One at a time, 8 crystals that contain manganese are examined with r2SCAN in GPAW to find a crystal whose elastic constant C11 comes to 224.83 GPa, within 8.00 GPa. Earlier calculations provide the formation energy of each candidate, as listed below.

```
candidate   structure  formation energy (eV/atom)
MnAu2Sn       Heusler                      −0.121
MnPd2Sn       Heusler                      −0.522
MnCo2Si       Heusler                      −0.493
MnGa2          P4/mmm                      −0.170
MnPt3      Cu3Au type                      −0.491
MnIn2          P4/mmm                      −0.048
MnAl2          P4/mmm                      −0.174
MnAg3      Cu3Au type                       0.076
```

Among crystals that contain manganese, previous calculations indicate that a higher formation energy usually goes with a lower elastic constant C11. This trend informs which candidate to examine next.

The first candidate is MnAg3, whose elastic constant C11 comes out as 118.43 GPa. The result falls short of the target, and the search turns to a lower formation energy. The choice is MnAl2, at −0.174 eV/atom, which yields 222.37 GPa. That matches the target of 224.83 GPa, so this crystal is the one being looked for.